Here the search runs over 10 films with (110) faces. The aim is an electron affinity of 5.3 eV, within 0.1 eV, and each candidate is calculated separately with PBEsol in VASP.

Previous calculations provide the band gap for all candidates. They are shown in the table that follows.

| candidate | crystal structure | film | band gap (eV) |
|---|---|---|---|
| GeSn(110) | zinc blende | 10.8 Å, H-capped | 0.460 |
| AlAs(110) | zinc blende | 8.0 Å | 1.045 |
| SnSeS(110) | I4_1md | 10.6 Å | 0.513 |
| PbTe(110) | rock salt | 9.2 Å | 0.808 |
| Ga3AsP2(110) | Cmc2_1 | 11.4 Å | 1.262 |
| Rb2SiF6(110) | Fm-3m | 11.9 Å | 6.726 |
| K2SiF6(110) | Fm-3m | 11.5 Å | 6.969 |
| LuNbO4(110) | I4_1/amd | 5.0 Å | 3.703 |
| LaSb(110) | rock salt | 4.6 Å | 0.770 |
| LaVN2F2(110) | Imma | 8.0 Å | 1.502 |

Among films with (110) faces, a larger band gap has mostly gone together with a smaller electron affinity in earlier results, and the search makes use of this.

The search starts with K2SiF6(110). Its electron affinity is 1.4 eV.

The result lies below the target. We therefore turn to a crystal with a smaller band gap, namely SnSeS(110) (0.513 eV), and obtain 5.3 eV.

This crystal satisfies the search, which ends here after two runs.